# Search for a target volume per atom among crystals of space group R-3m

Out of 11 crystals of space group R-3m, the search looks for one with a volume per atom of 26.0 Å³ ± 0.6 Å³. Each candidate is calculated in turn with r2SCAN in VASP.

Listed below is the mean atomic mass of each candidate, which is known beforehand.

```
candidate,mean atomic mass (u)
Ti2SiN,34.46
YPt3B,136.99
Al2Cu5Rh,59.33
Ti3Nb2N5,39.94
Sr2HgB2O6,44.86
In2TeS,97.32
Zr3N2,60.34
Ca2SeS,47.80
Cs4SeS,107.11
Zr2AlB6,30.48
ZrPbN2,81.61
```

Earlier results for crystals of space group R-3m show that those with a higher mean atomic mass mostly have a larger volume per atom. This guides the choice of the next candidate. For ZrPbN2, the first crystal calculated, the volume per atom is 14.8 Å³. Too low, so the search moves to a higher mean atomic mass. Cs4SeS, with 107.11 u, gives 47.8 Å³. On a straight line through the last two points, the target corresponds to a mean atomic mass of approximately 90.26 u. The nearest remaining crystal, In2TeS (97.32 u), gives 26.2 Å³. With this result the target of 26.0 Å³ is met within the tolerance, and this crystal is therefore the answer.